Identifying a crystal with a prescribed mean nearest-neighbour distance among crystals that contain selenium

The aim is to identify which of 10 crystals that contain selenium has a mean nearest-neighbour distance of 2.578 Å, to within 0.010 Å. The mean nearest-neighbour distance is calculated with rev-vdW-DF2 in VASP 6.6.1, one candidate at a time. The table below gives the mean atomic mass of the candidates, known before the search begins.

```
candidate  structure  mean atomic mass (u)
PtWSe4          P2/m                 115.8
Ge4Se3S         Pmm2                  69.9
WMoSe6          Amm2                  94.2
GeSe2      CdI2 type                  76.9
NbWSeS3         P3m1                  75.3
Ni2AsPSe6         Cm                  69.7
ReMo3Se8        Pmm2                  92.2
W2TeSe3         C2/m                 122.0
MnGeP2Se6         C2                  66.3
B2SeC           P3m1                  28.2
```

For crystals that contain selenium, previous results suggest that the mean atomic mass and the mean nearest-neighbour distance tend to rise together: those with a higher mean atomic mass mostly have a larger mean nearest-neighbour distance. This serves as a guide in the present search.

As the first candidate, NbWSeS3 is calculated, yielding a mean nearest-neighbour distance of 2.467 Å. To raise the result, a candidate with a higher mean atomic mass is selected, namely ReMo3Se8 (92.2 u). It yields 2.530 Å. The straight line defined by the last two results reaches the target at a mean atomic mass of approximately 105.1 u. The next calculation is therefore made for PtWSe4, whose mean atomic mass of 115.8 u is closest, and gives 2.542 Å. Since the result falls short of the target, the next candidate is chosen with a higher mean atomic mass. This is W2TeSe3, with a mean atomic mass of 122.0 u, and its calculation yields 2.576 Å. This crystal is therefore the one that was sought, and the search ends after four runs.